Biaxial strain in the (001) plane required for a target volume per atom of Li2Mg (cubic Laves)

At which biaxial strain in the (001) plane does the volume per atom of Li2Mg (cubic Laves) reach 19.529 Å³, within 0.020 Å³? Calculations with SevenNet-0 in SevenNet 0.13.0 answer this. The choice of setting is restricted to -1, 0, +1 and +2 %.

A first run at 0 % yields 19.715 Å³. With the value too high and given that stretching a crystal usually gives it more volume, the next run uses −1 %. It gives 19.524 Å³. The target 19.529 Å³ is met within the tolerance, which ends the search after two runs. Between the runs, interpolation gives 19.529 Å³ at about −0.97 %.